We look among 10 crystals with the rock-salt structure for a Fermi velocity of 5.46 ×10⁵ m/s within 0.20 ×10⁵ m/s, calculating one candidate after another with rSCAN in VASP. Known mean atomic mass of each candidate:

| candidate | mean atomic mass (u) |
|---|---|
| VC | 31.5 |
| NbC | 52.5 |
| ZrAs | 83.1 |
| YSe | 83.9 |
| BiSe | 144.0 |
| TiO | 31.9 |
| TaC | 96.5 |
| ZnSe | 72.2 |
| PdTe | 117.0 |
| CdTe | 120.0 |

The choice is guided by earlier results for crystals with the rock-salt structure: a higher mean atomic mass mostly means a higher Fermi velocity. Start with ZrAs: 7.38 ×10⁵ m/s. Too high. Next is NbC, whose mean atomic mass is lower (52.5 u). Result: 8.28 ×10⁵ m/s. The rule of thumb fails for NbC: its result is further from the target. Mean atomic mass does not settle it, so the search continues. To come down, the search turns to a lower mean atomic mass: VC (mean atomic mass 31.5 u) yields 4.84 ×10⁵ m/s. The last two results, joined by a straight line, point to a mean atomic mass near 35.3 u. TiO, at 31.9 u, comes nearest and gives 5.54 ×10⁵ m/s. This crystal is therefore the answer, found after four runs.